Using UPET 0.3.1 with PET-OMAD-S+D3(BJ), runs at several values of the biaxial strain in the (0001) plane are made until the mean nearest-neighbour distance of GeC (wurtzite) is within 0.002 Å of 1.947 Å. Runs are available only at the following settings: -1, 0, +1 and +2 %.

The search starts at 0 %, which gives 1.962 Å.
At this point the value is too high. We know that stretching a crystal usually moves its atoms apart. Following that, the next choice is −1 %, and the result is 1.948 Å.
This meets the target: −1 %, with 1.948 Å.